Which biaxial strain in the (0001) plane puts the volume per atom of Y3AlNiS7 (P6_3) where I want it

Question for this entry: at which biaxial strain in the (0001) plane does the volume per atom of Y3AlNiS7 (P6_3) come to 19.873 Å³ (within 0.040 Å³)? I answer it with PET-OMat-S runs in UPET. For this, I am restricted to runs at -2, -1, 0 and +1 %.

The first run, at 0 %, gives 20.354 Å³. So far the result is too high. I know that stretching a crystal usually gives it more volume, so the next setting to try was -1 %. It gave 20.104 Å³. The linear estimate from the last two runs is about -1.9 %. I used -2 %, the closest setting, and got 19.853 Å³. This is within tolerance, so the search ends after three runs.